Target: a band gap of 1.32 eV for GaInP2 (P3m1), within 0.02 eV. To get there, the biaxial strain in the (0001) plane is changed and each run is calculated in GPAW 26.7.0 with HSE06@PBE. Relaxation of the structures was done separately, with PBEsol, before the runs listed here. The available settings are -1.6, -0.8, 0, +0.8 and +1.6 %, and no others can be run.

Run 1, at 0 %, yields 1.40 eV. With the value above target, the next run goes to -1.6 % to see the trend. It gives 1.54 eV.

On a linear estimate the target lies at about +0.91 %. The closest setting that can be run is +0.8 %: 1.32 eV. Target reached, and the search ends after three runs.